Finding the pressure that gives BiClO (P4/nmm) a set minimum optical phonon frequency

Target: a minimum optical phonon frequency of 78.89 cm⁻¹ for BiClO (P4/nmm), within 0.60 cm⁻¹. Calculations with PBE+D3(BJ) in GPAW search over pressure. Runs can be made at 0, 2, 4, 6 and 8 GPa and at no other settings.

A first calculation at 8 GPa yields 81.10 cm⁻¹. The first run used the extreme setting and gave a value that is too high, so only settings on one side remain. The next is 6 GPa, which gives 78.64 cm⁻¹. That meets the target of 78.89 cm⁻¹ within tolerance. The search stops here, after two runs. Interpolating between runs puts exactly 78.89 cm⁻¹ at about 6.20 GPa.